This page records a search for the pressure that brings the density of PbBi5 (P-62m) to 11.149 g/cm³ (tolerance 0.050 g/cm³), using r2SCAN as implemented in VASP 6.6.1. The setting may take the values 0, 1.5, 3, 4.5 and 6 GPa and no others.

The value obtained at 1.5 GPa, the starting point, is 11.422 g/cm³.

The result up to this point is too high. Given that pressure raises the density, the setting 0 GPa is taken next, and it gives 11.117 g/cm³.

This value meets the target within the tolerance, and the search is therefore complete.

Between the runs, interpolation gives about 0.16 GPa as the setting for precisely 11.149 g/cm³.